**The effective electron mass of crystals of four elements and the choice of a crystal**

Calculations with vdW-DF-cx in SIESTA 5.4.2, one candidate at a time, are to find which of 13 crystals of four elements has an effective electron mass of 0.17 mₑ within 0.02 mₑ.

The band gap of each candidate, known from earlier calculations, is listed below.

| candidate | structure | band gap (eV) |
|---|---|---|
| Be3HgTe2S2 | R3m | 0.986 |
| ScInH2F2 | R3m | 0.667 |
| Cs2NaYF6 | Fm-3m | 7.188 |
| Sc2AlInN4 | P4/mmm | 0.830 |
| Hf2TiSi3C6 | P31m | 1.085 |
| Li2WSnO6 | R3 | 2.465 |
| ScGa2InO6 | R3 | 2.581 |
| AlCuAsCl | R3m | 1.365 |
| TiZnCl2O2 | Pmm2 | 1.960 |
| K2HBrO | P2_1/m | 3.826 |
| Ca2GaCuTe4 | I-42m | 0.736 |
| ZrHfPb2O6 | I4mm | 2.247 |
| Sc2AlGaO6 | Cm | 3.814 |

Among crystals of four elements, a larger band gap has mostly come with a larger effective electron mass in earlier results, which guides the selection.

The first candidate is ScGa2InO6, with an effective electron mass of 0.28 mₑ. Too high. Moving to a smaller band gap, the next candidate is TiZnCl2O2 (1.960 eV), which gives 1.05 mₑ. The rule of thumb fails for TiZnCl2O2, whose result moved away from the target, so more than the band gap is at work. The search goes on. Since the result lies above the target, the next candidate should have a smaller band gap. The choice is Ca2GaCuTe4 (0.736 eV), giving 0.17 mₑ. The crystal sought is thus found, its value meeting the target of 0.17 mₑ within the tolerance.